### Computational screening of crystals of space group I-4 by minimum direct gap

One at a time, 13 crystals of space group I-4 are calculated with HSE06@PBE in GPAW 26.7.0 until one gives a minimum direct gap of 7.30 eV within 0.20 eV. Geometry relaxation had been carried out with PBE before these calculations. The table below lists the known mean atomic mass of every candidate.

| candidate | mean atomic mass (u) |
|---|---|
| InPS4 | 45.7 |
| Li2CdSiTe4 | 83.1 |
| SiO2 | 20.0 |
| Li2CdSiS4 | 35.3 |
| GeSn5N8 | 55.6 |
| SnO2 | 50.2 |
| LiLaZrHfO6 | 51.2 |
| ZrHfSiGeO8 | 41.5 |
| Li2CdSiSe4 | 58.8 |
| NaGe2BiP4 | 62.6 |
| ZrGeSn2O8 | 44.1 |
| BaSrZrHfO6 | 59.1 |
| InAgMo2O8 | 45.2 |

Earlier results for crystals of space group I-4 indicate that those with a higher mean atomic mass mostly have a smaller minimum direct gap, which is used to guide the search. For InAgMo2O8, the first candidate, the calculated minimum direct gap is 2.58 eV. Since the value is too low, SiO2 is tried next, having a lower mean atomic mass of 20.0 u. It yields 7.44 eV. This crystal is the one sought, and the search ends after two runs.